To find a crystal among 10 crystals that contain hafnium with a band gap of 1.22 eV (within 0.05 eV), candidates were calculated one after another at the LDA level using Quantum ESPRESSO. The geometries were taken from earlier relaxations performed with PBE. For every candidate, the mean atomic mass was available beforehand and is given below.

```
candidate          mean atomic mass (u)
Hf2AsClO2 (P2_1)                     83
HfWMoC2 (R3m)                        96
HfNb2CN2 (I4mm)                      67
ZrHfO4 (Cmmm)                        56
HfTa3C2N2 (P3m1)                     97
Hf2TaC3 (Immm)                       96
ZrHfTi2S8 (P2)                       52
HfSnTe4 (I-4)                       135
HfSi2GeO8 (I-4m2)                    36
BaHfAl4 (F-43m)                      71
```

Among crystals that contain hafnium, a higher mean atomic mass has mostly gone with a smaller band gap in earlier results, and the choice of candidates is guided by this.

The first candidate is HfSnTe4, with a calculated band gap of 0.22 eV.

The value lies below the target, and the next candidate, HfTa3C2N2, has a lower mean atomic mass of 97 u. It yields 0.00 eV.

The result for HfTa3C2N2 runs counter to the rule of thumb and lies further from the target, so the mean atomic mass does not settle the matter by itself. With the result below the target, we turned to BaHfAl4, whose mean atomic mass of 71 u is lower, and found 0.00 eV.

Since the result falls short of the target, we moved to a lower mean atomic mass and calculated HfSi2GeO8 (36 u), obtaining 1.22 eV.

After four runs, HfSi2GeO8 yields 1.22 eV, which satisfies the target.